This section seeks, among 13 crystals that contain tantalum, a crystal whose mean nearest-neighbour distance equals 2.656 Å to within 0.030 Å, with each candidate calculated in turn using PBE as implemented in the unnamed plane-wave code.

The mean atomic mass of each candidate is already known and is listed in the table below.

| candidate | structure | mean atomic mass (u) |
|---|---|---|
| Ta3C2 | P6_3/mmc | 113.4 |
| Ta2MnFe | P4/mmm | 118.2 |
| TaNb3C3 | R3m | 70.8 |
| TiTa3Si6Ge2 | C2 | 75.4 |
| TaNb3P4 | Pmm2 | 72.9 |
| TaSO | Cmmm | 76.3 |
| TaVN2 | Imm2 | 65.0 |
| LiTaO3 | R3c | 47.2 |
| LuTaO4 | C2 | 70.0 |
| HfTa2C3 | I4/mmm | 96.1 |
| Li2TaSbO6 | R3 | 41.3 |
| Ta5Ge3 | P6_3/mcm | 140.3 |
| SrTa3C6 | R3m | 70.3 |

Among crystals that contain tantalum, a higher mean atomic mass has mostly gone together with a larger mean nearest-neighbour distance in earlier results, which provides a guide for the search. The search opens with Ta3C2, for which the mean nearest-neighbour distance comes to 2.177 Å. The result lies below the target, so the next candidate should have a higher mean atomic mass. This is Ta5Ge3, whose mean atomic mass is 140.3 u, and it yields 2.651 Å. This crystal is therefore the one that was sought, and the search ends here.